The task is to find the pressure that brings the Fermi velocity of YbGeP2 (P3m1) to 1.51 ×10⁵ m/s, within 0.02 ×10⁵ m/s, using LDA in PySCF 2.15.1. These calculations start from structures relaxed earlier with another method, namely PBEsol. Here the choice is fixed in advance: a run is possible at 0, 1, 2 and 4 GPa and at no other setting.

Starting with 0 GPa, the result is 1.42 ×10⁵ m/s. Because the first run used an extreme setting and undershot, every remaining candidate lies on the same side. Next up is 2 GPa, and it comes out at 1.51 ×10⁵ m/s. Close enough to 1.51 ×10⁵ m/s, and the search ends after two runs.